**A target band gap among sheets that contain chlorine**

Which of 12 sheets that contain chlorine has a band gap of 2.467 eV, within 0.080 eV? We calculate the band gap with r2SCAN+rVV10 in the unnamed plane-wave code, one candidate after another.

Previous calculations already determine the mean nearest-neighbour distance for every candidate, which the table summarises.

```
candidate,form,mean nearest-neighbour distance (Å)
MgNiCl4,single layer,2.42
CdNiCl4,single layer,2.45
MnCrAl2Cl4O4,single layer,2.03
CrCl3,2 layers,2.35
V2Br3ClF2,single layer,2.22
Cr2InFeCl4O4,single layer,2.14
MgCl2,single layer,2.50
NiHgCl4,single layer,2.45
Ti4BrN4Cl3,single layer,2.16
NiCl2,single layer,2.39
Sc2CCl2,3 layers,2.43
NiIClO8,single layer,1.64
```

Among sheets that contain chlorine, a larger mean nearest-neighbour distance mostly goes with a larger band gap, according to earlier results. The search uses this to pick the next candidate.

The first candidate is MgCl2, and its band gap comes out as 7.027 eV.

The value exceeds the target, so we move to NiIClO8, whose mean nearest-neighbour distance of 1.64 Å is smaller. It gives 2.069 eV.

Since the result is too low, the next candidate has a larger mean nearest-neighbour distance. We choose MnCrAl2Cl4O4 (2.03 Å) and obtain 0.574 eV.

The rule of thumb fails for MnCrAl2Cl4O4, whose result moves away from the target. Other factors besides the mean nearest-neighbour distance play a part. To bring the result up, we take a crystal with a larger mean nearest-neighbour distance, namely CrCl3 at 2.35 Å. Its result is 2.508 eV.

The result matches the target within the tolerance, which identifies this crystal as the one sought.